To find a crystal among 12 crystals of space group P-6m2 with a transverse speed of sound of 2.12 km/s, within 0.09 km/s, the candidates were calculated one by one with MACE-MPA-0, using MACE. The table below lists the mean nearest-neighbour distance of the candidates, as obtained in earlier calculations.

| candidate | mean nearest-neighbour distance (Å) |
|---|---|
| HfCo6Si3Ge3 | 2.400 |
| Mn2TeSe | 2.758 |
| TlAgTe | 3.062 |
| Co2Cu | 2.469 |
| AlCo2Ag | 2.529 |
| Sc5GaN6 | 2.133 |
| Ni4Bi3Sb | 2.654 |
| HfNb5N6 | 2.223 |
| GaFe2Si | 2.416 |
| YMn6Ge5Sn | 2.593 |
| NdMn6SiGe5 | 2.556 |
| Lu2GaInO6 | 2.069 |

Earlier results for crystals of space group P-6m2 showed that those with a larger mean nearest-neighbour distance mostly had a lower transverse speed of sound, and this guided the choice of candidates.

For the first candidate, YMn6Ge5Sn, the calculation gave a transverse speed of sound of 3.21 km/s.

The value exceeded the target, and Mn2TeSe, whose mean nearest-neighbour distance of 2.758 Å was larger, was calculated next. It gave 2.00 km/s.

A straight line through the last two results gave about 2.742 Å for the mean nearest-neighbour distance at the target. The candidate left closest to this was Ni4Bi3Sb, at 2.654 Å, and it gave 2.08 km/s.

It was thus the crystal the search had aimed at, and no further candidates were examined.